A chosen formation energy sought among crystals of space group P3_221

It was to be found which of 10 crystals of space group P3_221 reaches a formation energy of −3.0683 eV/atom, within 0.0600 eV/atom. For this, the candidates were calculated one at a time with PBE, using VASP.

Below, each candidate is given with its mean atomic mass, which was known in advance.

```
candidate  mean atomic mass (u)
CdTe                     120.00
LaNiIrAs2                107.93
PrCoIrP2                  90.80
AlSbO4                    35.46
HgSe                     139.78
TmNi2As2                  87.23
TiO2                      26.62
GeO2                      34.88
InNO4                     32.14
AlBiO4                    49.99
```

For crystals of space group P3_221, a higher mean atomic mass has been found in earlier results to go mostly with a higher formation energy. The choice was guided by this.

A value of −1.9015 eV/atom was obtained for AlSbO4, the first candidate. The result exceeded the target, and InNO4, whose mean atomic mass was 32.14 u, was chosen for its lower mean atomic mass. It gave −0.4983 eV/atom. For InNO4, the result went the wrong way, which shows that the mean atomic mass does not decide everything. The search was continued from there. To bring the result down, TiO2 was taken next, as its mean atomic mass of 26.62 u is lower. It gave −3.0345 eV/atom. With this value the target of −3.0683 eV/atom is reached within the tolerance, and this crystal was taken as the answer after three runs.